The aim was to find the share of Se replaced by S at which the lattice parameter b of InSbSe (Pm) reached 4.032 Å, within 0.004 Å. This was answered with r2SCAN+D3(BJ) calculations in VASP 6.6.1. Runs were possible only at the following settings: 0, 25, 50, 75 and 100 %.

The first run, at 0 %, gave 4.075 Å. After the first run at an extreme setting gave a value that was too high, the search was limited to settings on one side. The result for 50 % was 4.033 Å. The result fell within the tolerance, and no further runs were needed.